The goal is the biaxial strain in the (110) plane that brings the minimum direct gap of AlP (zinc blende) to 2.930 eV, with a tolerance of 0.030 eV. The runs use LDA in VASP. Our setup supports runs at -1.2, 0, +1.2 and +2.4 % only.

A first run at 0 % returns 3.207 eV.

To find the direction after a result above the target, we run at -1.2 % and obtain 3.236 eV.

The result moves away from the target, so we reverse the direction and run at +1.2 %, obtaining 2.946 eV.

This lies within the tolerance of the target, so the search ends here.